The question was at which share of Sb replaced by As the longitudinal speed of sound of Al3GaSb4 (Pm) reaches 4.674 km/s, within 0.050 km/s. We answered it with PBEsol calculations in VASP. Runs were only possible at 0, 25, 50, 75 and 100 %.

Starting at 50 %, we obtained 4.900 km/s. Because the value was too high and one run gave no direction, we made a second run at 100 %. It came out at 5.500 km/s.

The last two runs, joined by a straight line, pointed to about 31 %. The next run was at 25 %, the nearest available setting, and gave 4.679 km/s. The value was within the tolerance, so we stopped after three runs.